I am searching for the biaxial strain in the (0001) plane that brings the mean nearest-neighbour distance of Al2GaInSb4 (P3m1) to 2.661 Å, within 0.003 Å. Each run is a PET-MAD-S 1.6 calculation in UPET. For this, I am restricted to runs at -3, -2, -1 and 0 %.

First setting tried: -1 %. Result: 2.679 Å. The current value is too high, and stretching a crystal usually moves its atoms apart. That points me to -2 %, which came out at 2.666 Å. Closer, but not there yet. Going further in the same direction, -3 % gives 2.653 Å. End of search, no setting found. The results for the neighbouring settings -3 % and -2 % bracket 2.661 Å, yet both miss the tolerance. Best is -2 %, giving 2.666 Å. By linear interpolation the target would sit near -2.4 %.